Choosing one of the crystals that contain tin by its minimum direct gap

In this part I wanted to find out which of 15 crystals that contain tin has a minimum direct gap of 1.897 eV, within 0.200 eV. I calculated the minimum direct gap for one candidate at a time with HSE06@PBE in GPAW. Before these calculations, I had relaxed the crystal structures with PBEsol. Since the mean atomic mass was already available for all candidates, I collected it in this table.

| candidate | structure | mean atomic mass (u) |
|---|---|---|
| Si2SnO6 | C2 | 30.10 |
| Cs2SnPbCl6 | P4/mmm | 80.44 |
| MgSnO2 | P2_1/m | 43.75 |
| Si5Sn3 | Cm | 62.07 |
| HfGeSn2N4 | Cm | 68.07 |
| Ge3SnO8 | C2 | 38.72 |
| CsRbSnI3Br3 | C2 | 106.39 |
| Ge4Sn2Te3Se3 | Cm | 95.64 |
| MoSnPbO6 | P312 | 57.54 |
| Cs2Sn2I3Cl3 | P-4m2 | 99.03 |
| SiGe3Sn2N8 | Cm | 42.53 |
| SiGeSn2O8 | P2/m | 38.84 |
| Hf2GeSnO8 | C2/m | 56.36 |
| HfSnS4 | Pmmn | 70.91 |
| GeSn3O8 | C2/m | 46.40 |

My choice was guided by a trend in earlier results for crystals that contain tin: those with a higher mean atomic mass mostly have a smaller minimum direct gap.

I started with SiGe3Sn2N8, which gave 2.333 eV. The value was too high. I therefore picked GeSn3O8, with a higher mean atomic mass of 46.40 u, and got 2.704 eV. The result of GeSn3O8 went against the trend I had assumed, which means the mean atomic mass does not explain everything. I continued with the remaining candidates. Because the result was too high, I looked for a higher mean atomic mass and chose MoSnPbO6 at 57.54 u. I got 2.022 eV. That meets the target of 1.897 eV within the tolerance, so this is the crystal I wanted, found after three runs.